There are 12 crystals that contain selenium. We need one with a band gap of 0.728 eV within 0.060 eV. Each candidate is run separately with HSE06+D3(BJ) in VASP 6.6.1. Structures were not relaxed in these runs. They had been relaxed earlier with r2SCAN+D3(BJ).

The mean atomic mass of each candidate is already known:

| candidate | structure | mean atomic mass (u) |
|---|---|---|
| NbPt2Te3Se3 | P3m1 | 122.53 |
| Ga2TeSe | P-3m1 | 86.50 |
| VPt2Te3Se3 | P3m1 | 117.87 |
| WSe2 | P6_3/mmc | 113.93 |
| HfTeSe | C2/m | 128.35 |
| Bi3SbSe4S2 | Cm | 112.87 |
| AlSe | P-6m2 | 52.98 |
| TaSe2 | R3m | 112.96 |
| TeSe | P2 | 103.29 |
| NbMoSe4 | P-3m1 | 84.12 |
| Al2TeSe | P-3m1 | 65.13 |
| In2Se3 | P-3m1 | 93.31 |

In earlier results for crystals that contain selenium, mean atomic mass and band gap mostly move in opposite directions. A higher mean atomic mass points to a smaller band gap. The next candidate is picked on that basis.

First candidate: Ga2TeSe. Its band gap is 1.321 eV. Too high, so we look for a higher mean atomic mass. TeSe has 103.29 u. It gives 0.689 eV. That matches the target of 0.728 eV. This is the crystal sought.